**Finding a crystal with a given ionisation energy among sheets that contain zirconium**

There are 8 sheets that contain zirconium to choose from. We want an ionisation energy of 5.938 eV, with a tolerance of 0.040 eV. Quantum ESPRESSO computes one candidate at a time with LDA. All structures had been relaxed with r2SCAN+D3(BJ) before this step. The table gives the band gap for each candidate. These values come from earlier calculations.

| candidate | form | band gap (eV) |
|---|---|---|
| ZrMo2O8 | 2 layers | 3.17 |
| ZrSe3 | 2 layers | 0.34 |
| Zr2Se3S | single layer | 0.49 |
| ZrS2 | 5 layers | 0.87 |
| ZrSn3Se8 | 2 layers | 0.20 |
| ZrNCl | single layer | 1.88 |
| ZrBrN | single layer | 1.77 |
| ZrHfS4 | 2 layers | 1.01 |

For sheets that contain zirconium, band gaps and ionisation energies mostly rise together in earlier results. So a larger band gap points to a higher ionisation energy. The choice follows this rule.

The first candidate is ZrS2. Its ionisation energy comes out as 6.506 eV. The value is too high. We choose ZrSe3, whose band gap is smaller, at 0.34 eV. It returns 5.493 eV. The linear estimate from the last two results is a band gap of about 0.57 eV. The closest remaining candidate is Zr2Se3S, with 0.49 eV. Its result is 5.943 eV. This crystal is the one we were looking for. The search ends.